Using the unnamed code with LDA, we search for the biaxial strain in the (100) plane that brings the Fermi velocity of CoNiCuPt (Pmmm) to 2.414 ×10⁵ m/s within 0.010 ×10⁵ m/s. Only the settings -1.5, -0.75, 0, +0.75 and +1.5 % are admissible for the calculations.

Starting from −1.5 %, the calculation gives 2.657 ×10⁵ m/s. The first run used a setting at one end of the available range and gave a value above the target, so only settings on one side remain. The next run, at −0.75 %, gives 2.603 ×10⁵ m/s. Linear estimation from the two latest runs gives about +1.88 %. The nearest available setting is +1.5 %, which returns 2.384 ×10⁵ m/s. With the target bracketed by −0.75 % and +1.5 %, the next run is at +0.75 %. It yields 2.458 ×10⁵ m/s. The search ends without a matching setting. Adjacent settings +0.75 % and +1.5 % bracket the target of 2.414 ×10⁵ m/s, yet both miss the tolerance. The nearer result belongs to +1.5 % (2.384 ×10⁵ m/s), and interpolation gives an estimate of about +1.20 %.